I looked among 10 crystals of two elements for a volume per atom of 8.4 Å³, within 0.9 Å³. The volume per atom was calculated for one candidate after another, with PBE in VASP 6.6.1.

I already had the mean atomic mass for each candidate, as given below.

```
candidate            mean atomic mass (u)
MoC3 (Cu3Au type)                    33.0
BeH2 (P2_1)                           3.7
KAs2 (Pnnm)                          63.0
Mg12H (Pm)                           22.5
Zr2B (CdI2 type)                     64.4
AlNi (P-1)                           42.8
Sr4Ir (Pm-3m)                       108.5
BiO (zinc blende)                   112.5
InRu2 (P4/mmm)                      105.7
Rh2H (antifluorite)                  68.9
```

I relied on a trend seen in earlier results for crystals of two elements: where the mean atomic mass is higher, the volume per atom is mostly larger as well.

For the first candidate, Sr4Ir, the volume per atom is 43.1 Å³. The result lies above the target, so the next candidate was BeH2, with a lower mean atomic mass of 3.7 u. Its result is 8.7 Å³. This is the crystal sought, with a value that matches 8.4 Å³ within the tolerance.